Searching crystals that contain lithium for a given formation energy

The search covers 11 crystals that contain lithium, looking for a formation energy of -0.3214 eV/atom give or take 0.0500 eV/atom. Each candidate is calculated in turn, with PBEsol in VASP.

The table lists the mean nearest-neighbour distance for each candidate, taken from earlier calculations.

\begin{tabular}{lr}
\hline
candidate & mean nearest-neighbour distance (Å) \\
\hline
Li2InIr (F-43m) & 2.6992 \\
LiGaGe (half-Heusler) & 2.5711 \\
NaLiS (P6\_3/mmc) & 2.5670 \\
Li2HgPbTe4 (I-42m) & 2.7291 \\
LiTeH (Pmc2\_1) & 2.0543 \\
LiScNbAlO6 (Pm) & 1.8823 \\
LiSbSe2 (R-3m) & 2.7981 \\
LiZnGe (P6\_3mc) & 2.5768 \\
LiAl2AgPd4 (R-3m) & 2.5634 \\
LiNbS3 (Amm2) & 2.2873 \\
Li2Co3SbO8 (R-3m) & 1.9223 \\
\hline
\end{tabular}

Among crystals that contain lithium, a larger mean nearest-neighbour distance has mostly gone with a higher formation energy in earlier results. The search uses this as a guide, within crystals that contain lithium.

LiAl2AgPd4 is calculated first and gives -0.6641 eV/atom.

That is too low, so next comes a crystal with a larger mean nearest-neighbour distance: Li2InIr, at 2.6992 Å. It gives -0.2569 eV/atom.

Too high. The next candidate should have a smaller mean nearest-neighbour distance, so LiZnGe (2.5768 Å) is tried. It gives -0.2064 eV/atom.

The result for LiZnGe moved away from the target, against the rule of thumb. So mean nearest-neighbour distance is not all that counts. The search continues. Since the value is too high, NaLiS is chosen for its smaller mean nearest-neighbour distance of 2.5670 Å. Its result is -1.1750 eV/atom.

Too low. The next candidate should have a larger mean nearest-neighbour distance, so LiGaGe (2.5711 Å) is tried. It gives -0.2909 eV/atom.

This crystal is the one sought. The search is complete after five runs.